Among 13 crystals of 5 elements, we look for one with a formation energy of −1.203 eV/atom, within 0.100 eV/atom. The formation energy is calculated with PBEsol using VASP 6.6.1, for one candidate after another. The table below lists the volume per atom of each candidate, taken from earlier calculations.

```json
[
  {"candidate": "Cs2SnPbBr2Cl4 (I4/mmm)", "volume per atom (Å³)": 36.1},
  {"candidate": "RbKY2Cd2As4 (Cm)", "volume per atom (Å³)": 26.4},
  {"candidate": "GaIn2Cu3Se3S3 (P31m)", "volume per atom (Å³)": 21.8},
  {"candidate": "In8CdHgSb8Se2 (Cm)", "volume per atom (Å³)": 33.6},
  {"candidate": "SrCaLi4Nb4O14 (Amm2)", "volume per atom (Å³)": 11.5},
  {"candidate": "Y2Sc6AlGaN10 (P1)", "volume per atom (Å³)": 11.5},
  {"candidate": "Sc4AlGa2InN8 (Cm)", "volume per atom (Å³)": 10.6},
  {"candidate": "AlGa2InP3N (Cm)", "volume per atom (Å³)": 18.7},
  {"candidate": "CsKTlAgCl6 (P4/nmm)", "volume per atom (Å³)": 28.3},
  {"candidate": "Ca2Fe2S2OF2 (I4/mmm)", "volume per atom (Å³)": 13.9},
  {"candidate": "KCaZrNbO6 (F-43m)", "volume per atom (Å³)": 13.2},
  {"candidate": "BaSrZrVO6 (F-43m)", "volume per atom (Å³)": 12.9},
  {"candidate": "HfSiGePbO8 (Imm2)", "volume per atom (Å³)": 10.9}
]
```

Since earlier results for crystals of 5 elements show that a larger volume per atom mostly goes with a higher formation energy, we can use the volume per atom to guide the choice.

Our first choice is KCaZrNbO6, and its formation energy turns out to be −2.964 eV/atom. Below the target: a larger volume per atom is needed, and CsKTlAgCl6, at 28.3 Å³, gives −1.238 eV/atom. That is close enough to −1.203 eV/atom, and the search ends with this crystal.